Searching among crystals of space group Fm-3m that contain strontium for a chosen lattice parameter a

The task is to find, among 12 crystals of space group Fm-3m that contain strontium, one with a lattice parameter a of 9.63 Å, give or take 0.08 Å. Candidates are calculated one by one with PBEsol in VASP. Each candidate comes with a known mean atomic mass, listed here:

```
candidate	mean atomic mass (u)
Sr2ZrSnO6	48
Sr2CrFeSe6	76
Ba3Sr	125
Sr2HgOsO6	66
Sr2TiSnO6	44
Sr2ZnOsO6	53
SrMn2PbO6	50
Sr2CaWO6	50
Sr2TiReO6	51
Sr2CdOsO6	57
Sr2TiMnO6	37
Sr2InPO6	42
```

For crystals of space group Fm-3m that contain strontium, past results indicate that the mean atomic mass and the lattice parameter a tend to rise together. A higher mean atomic mass therefore points to a larger lattice parameter a, which informs the next choice.

1. For Sr2TiMnO6, the first crystal calculated, the lattice parameter a is 7.67 Å.
2. Since the value is below the target, a crystal with a higher mean atomic mass comes next. Ba3Sr, whose mean atomic mass is 125 u, yields 9.66 Å.

This is the crystal being sought, so the search ends here.